Using UPET with PET-OMat-S+D3(BJ), we calculate the mean nearest-neighbour distance of one candidate at a time until one of the 10 crystals of three elements comes within 0.030 Å of 2.187 Å.

The table below lists the mean atomic mass of each candidate, which is already known.

| candidate | structure | mean atomic mass (u) |
|---|---|---|
| ZrTi3O8 | C222 | 30.23 |
| Sc2InN3 | C2/m | 41.13 |
| Al5Sb2P3 | I-4m2 | 47.14 |
| LuAgSe2 | P2_12_12_1 | 110.20 |
| Sc5GaN6 | P4/mmm | 31.55 |
| Cd2SeS | P3m1 | 83.96 |
| HfSi5N8 | Pm | 30.78 |
| ScAgBr4 | P2/m | 78.74 |
| Zr3HfSe8 | Pmm2 | 90.33 |
| Bi2TeSe2 | C2/m | 140.70 |

Earlier results for crystals of three elements show that those with a higher mean atomic mass mostly have a larger mean nearest-neighbour distance. We use this to guide the choice.

We begin with ScAgBr4, which gives 2.681 Å. Since we are above the target, we move to a lower mean atomic mass. The candidate is ZrTi3O8 (30.23 u), and it gives 1.949 Å. A linear estimate from the last two results points to a mean atomic mass near 46.00 u. The closest remaining candidate is Al5Sb2P3 (47.14 u), which gives 2.442 Å. Drawing a straight line through the two latest results, we expect the target at a mean atomic mass of about 38.39 u. We take Sc2InN3, at 41.13 u, and obtain 2.237 Å. That is too high, so we turn to a crystal with a lower mean atomic mass: Sc5GaN6, with 31.55 u. It gives 2.189 Å. This crystal is the one we were looking for, since its result lies within the tolerance of the target.